### Finding the strain along [100] under uniaxial stress at which SrO2 (I4/mmm) reaches a target transverse strain

Using the unnamed code with r2SCAN, runs at several settings were made to find the strain along [100] under uniaxial stress at which the transverse strain of SrO2 (I4/mmm) is -0.52 %, within 0.05 %. Only the settings -2, -1, +1 and +2 % were available for the runs.

The first run, at -2 %, gives 0.54 %.

It is known that a crystal that is stretched in one direction usually shrinks across it. As the current value was too high, this pointed towards +1 %, and that run returned -0.27 %.

The last two runs give a straight line that meets the target at roughly +1.9 %, and the run at the closest available setting, +2 %, gives -0.54 %.

That is within the tolerance, so this run concluded the search.